Screening crystals of space group Cmmm that contain selenium for a target minimum direct gap

Goal: find which of 10 crystals of space group Cmmm that contain selenium has a minimum direct gap of 1.13 eV, within 0.05 eV. The minimum direct gap is calculated for one candidate at a time with r2SCAN in VASP. Known mean atomic mass of each candidate:

\begin{tabular}{lr}
\hline
candidate & mean atomic mass (u) \\
\hline
Bi4TeSeO4 & 110.65 \\
Mg6Te5Se & 71.90 \\
SnPb7Se4S4 & 125.83 \\
Na2YSe2F & 51.97 \\
SnPb3Se4 & 132.02 \\
ZrHfSe4 & 97.60 \\
Pb4TeSe3 & 149.16 \\
Mg5ZnSe6 & 55.06 \\
Sc4TeSeO4 & 45.04 \\
BiSbSeO2 & 88.34 \\
\hline
\end{tabular}

In crystals of space group Cmmm that contain selenium, mean atomic mass is a useful guide, since earlier results mostly pair a higher mean atomic mass with a smaller minimum direct gap. Starting with SnPb3Se4: 0.16 eV. Since the value is too low, Mg6Te5Se is tried next for its lower mean atomic mass of 71.90 u. It gives 1.14 eV. The search ends here, with this crystal as the answer.